The search concerned HgTe (zinc blende): at which strain along [111] under uniaxial stress would its density be 7.624 g/cm³, within 0.005 g/cm³? It was carried out with r2SCAN in VASP. Only the settings -1, 0, +1 and +2 % were open to calculation.

At 0 %, the first calculation yielded 7.658 g/cm³.

So far the result had been too high. It is known that stretching a crystal usually lowers its density. The search therefore moved to +1 %, and this gave 7.626 g/cm³.

With this value inside the tolerance, the search was complete after two runs.